Status of the search among crystals of space group P2_1/m for a wanted maximum zone-centre phonon frequency without LO shift

The question is which of 11 crystals of space group P2_1/m has a maximum zone-centre phonon frequency without LO shift of 239.8 cm⁻¹, within 30.0 cm⁻¹. I answer it by calculating the candidates one after another with PET-MAD-S 1.6 in UPET 0.3.1.

Before choosing, I collected the volume per atom of each candidate from earlier calculations, as shown in the following table.

| candidate | volume per atom (Å³) |
|---|---|
| Al2CuAu | 15.6 |
| NbMoTe3 | 24.6 |
| GeSn2N4 | 15.3 |
| CuPd2Sn | 15.5 |
| In2CuSn | 22.2 |
| LaAsSe3 | 25.8 |
| Ge2SnN4 | 13.7 |
| Pt2SiGe | 15.8 |
| ZrTaSi2 | 16.2 |
| CuAg2Sn | 17.3 |
| Ti2AlCu | 15.2 |

I used a trend from earlier results for crystals of space group P2_1/m. Those with a larger volume per atom mostly have a lower maximum zone-centre phonon frequency without LO shift.

I started with Ge2SnN4. Its maximum zone-centre phonon frequency without LO shift comes out as 893.4 cm⁻¹. The value is above the target. I therefore chose NbMoTe3, with its larger volume per atom of 24.6 Å³, and got 259.8 cm⁻¹. I therefore ended the search here, since this is the crystal I set out to find.